For CaTi2PbO6 (R3m), the biaxial strain in the (0001) plane was varied to bring the density to 6.07 g/cm³, within 0.01 g/cm³. Each run was a PET-MAD-S 1.6 calculation in UPET 0.3.1. For this question, the available settings were -3, -2, -1 and 0 %, and each run used one of these values.

I started at -1 %, which gave 6.15 g/cm³. At this point the value was too high. From physics, stretching a crystal usually lowers its density. Following this, 0 % was run next and gave 6.06 g/cm³. This was within the tolerance of the target, so the search ended.